The aim is to find which of 10 crystals that contain lutetium has a formation energy of −2.6748 eV/atom to within 0.1000 eV/atom. Candidates are taken one at a time and calculated with RPBE in VASP 6.6.1.

We start from the known mean atomic mass of each candidate, listed here.

| candidate | structure | mean atomic mass (u) |
|---|---|---|
| LuYIr6B4 | P6/mmm | 122 |
| LaLuAl2O6 | R32 | 46 |
| Na2LaLuO4 | I-4m2 | 53 |
| LuYIr6B3C | P-6m2 | 122 |
| LuYIr6C4 | P6/mmm | 122 |
| LuScN2 | P4/mmm | 62 |
| LuYIr6B2C2 | P-6m2 | 122 |
| LaLu2YO6 | P4/mmm | 67 |
| LuYIr6BC3 | P-6m2 | 122 |
| LuTaO4 | P-4m2 | 70 |

To choose among the candidates, we relied on a trend seen in earlier results for crystals that contain lutetium: a higher mean atomic mass mostly comes with a higher formation energy.

1. Our first candidate, LuYIr6C4, gives a formation energy of 0.1023 eV/atom.
2. Since the value is too high, the next choice is Na2LaLuO4, with a lower mean atomic mass of 53 u. Its result is −2.6239 eV/atom.

This crystal therefore meets the requirement, which completes the search after two runs.